Finding the biaxial strain in the (001) plane that gives Al2GaSb2As (Imm2) its target band gap

The question for Al2GaSb2As (Imm2) is at which biaxial strain in the (001) plane its band gap reaches 1.11 eV, within 0.01 eV. We answer it with HSE06@PBE calculations in GPAW. The crystal structures had been relaxed beforehand with r2SCAN. We can run the calculations at 0, +0.5, +1 and +1.5 % and at no other settings.

The first run, at 0 %, gives 1.15 eV. Run one was already at the end of the range, and the value was too high. That leaves one direction to go, so the next run used +0.5 %. Result: 1.14 eV. Still short of the target after a step in the right direction, we continue to +1 %, which gives 1.11 eV. That is inside the tolerance, so the search stops here after three runs.